# Adjusting pressure to reach a set density for Zr3Al3C5 (P6_3/mmc)

r2SCAN calculations in VASP 6.6.1 are used to find at which pressure the density of Zr3Al3C5 (P6_3/mmc) equals 5.138 g/cm³, within 0.007 g/cm³. Calculations can be carried out only at the following settings: 0, 1.5, 3, 4.5 and 6 GPa.

A first run at 4.5 GPa yields 5.243 g/cm³. Because pressure raises the density, a value that is too high indicates which side to search next. The choice is 3 GPa, giving 5.208 g/cm³. Next, a linear estimate through the last two runs gives about 0.0 GPa, so the run is made at 0 GPa, the nearest available. It gives 5.135 g/cm³. That result lies within the tolerance, so the search stops here after three runs.